## Finding the biaxial strain in the (001) plane at which ZrHfGe2O8 (I-4) reaches a given mean nearest-neighbour distance

Search for the biaxial strain in the (001) plane that brings the mean nearest-neighbour distance of ZrHfGe2O8 (I-4) to 1.8455 Å, within 0.0010 Å, using PBE calculations in VASP. We are restricted to -0.8, 0, +0.8 and +1.6 %. Any other setting cannot be run.

Run 1, at 0 %, gives 1.8531 Å. As the value is too high and stretching a crystal usually moves its atoms apart, the search moves to −0.8 %. This gives 1.8452 Å. That meets the target of 1.8455 Å within tolerance. No further runs needed. By interpolation between the runs, the setting for exactly 1.8455 Å is about −0.770 %.